Target band gap in crystals that contain bismuth

Candidates: 15 crystals that contain bismuth. Target band gap 2.007 eV ± 0.100 eV. One calculation per candidate, WC, Quantum ESPRESSO. Input structures: relaxed with r2SCAN.

Known mean atomic mass for all candidates:

| candidate | structure | mean atomic mass (u) |
|---|---|---|
| Bi2SeO2 | I4/mmm | 106 |
| La2Al3BiO9 | P-3m1 | 47 |
| TaPb2BiO6 | P4/mmm | 90 |
| RbV2BiO6 | I-42m | 49 |
| BiO2 | P4_2/mnm | 80 |
| Sr2Ca2InBi | Pmm2 | 97 |
| LaAl2BiO6 | P4/mmm | 50 |
| InAg4Bi | P-6m2 | 126 |
| Ca2TaBiO6 | C2/m | 57 |
| CaTa2Bi2O9 | I4/mmm | 69 |
| ScAl2BiO6 | P4/mmm | 40 |
| YBiO3 | P-3m1 | 69 |
| InCuPdBi | P3m1 | 123 |
| CuPdSnBi | P3m1 | 124 |
| LaAl2BiO6 | P-3m1 | 50 |

Guide for the search: in earlier results for crystals that contain bismuth, band gap mostly falls as mean atomic mass rises, a higher mean atomic mass going with a smaller band gap.

Run 1, InAg4Bi: band gap 0.000 eV.

To bring the result up, CaTa2Bi2O9 is calculated next, with a lower mean atomic mass of 69 u. It gives 2.099 eV.

That meets the target of 2.007 eV, so this crystal is the one looked for. Stopped after two runs.